## Ga2In2Te3Se (Fmm2): biaxial strain in the (001) plane required for a target volume per atom

The task is to find the biaxial strain in the (001) plane that brings the volume per atom of Ga2In2Te3Se (Fmm2) to 30.5 Å³, within 0.1 Å³, with PBE calculations in GPAW. Runs could be performed at -1.2, 0, +1.2 and +2.4 % and at no other settings.

Starting at 0 %, the result is 30.1 Å³.
The value so far is too low. Since stretching a crystal usually gives it more volume, the next setting is +1.2 %, which gives 30.6 Å³.
The search thus ends after two runs, the target of 30.5 Å³ being met within the tolerance.